Hunting through crystals that contain tungsten for a target formation energy

Among 9 crystals that contain tungsten, I looked for a formation energy of -0.2865 eV/atom to within 0.0400 eV/atom, calculating one candidate at a time with PBEsol in GPAW.

Before choosing, it helps to look at the mean nearest-neighbour distance of the candidates, which earlier calculations have already supplied. The table below gathers them.

```
candidate           mean nearest-neighbour distance (Å)
Ta2NbWP4 (P3m1)                                  2.4942
BaHf2W2S6 (P4/mmm)                               2.5116
Ta2Nb3WC6 (C2/m)                                 2.2009
LaYAg2W4O16 (C2)                                 1.9105
Ta2WSi6 (C222)                                   2.5492
TaWAs4 (Cmmm)                                    2.7508
TaWN2 (P3m1)                                     1.9613
W2SiC (P-6m2)                                    2.2894
Ta3Nb4W (Pmmm)                                   2.8000
```

For crystals that contain tungsten, earlier results show a clear tendency: a larger mean nearest-neighbour distance mostly comes with a higher formation energy. I let this guide the choice.

I started with Ta2NbWP4, which gives -0.9181 eV/atom.

That is too low, so next comes a crystal with a larger mean nearest-neighbour distance: Ta3Nb4W, with 2.8000 Å. It gives -0.0069 eV/atom.

Fitting a straight line to the last two results suggests a mean nearest-neighbour distance of about 2.7062 Å. The nearest remaining candidate, TaWAs4 with 2.7508 Å, gives -0.0655 eV/atom.

The value is too high, so the next candidate has a smaller mean nearest-neighbour distance: Ta2WSi6, at 2.5492 Å, giving -0.5036 eV/atom.

After four runs, the search ends without a match. Going by the results so far and the rule I used to steer the search, the crystal I was after should have a mean nearest-neighbour distance between 2.5492 Å and 2.7508 Å. Yet none of the candidates I had not tried falls in that range. The closest I came was Ta2WSi6, at -0.5036 eV/atom.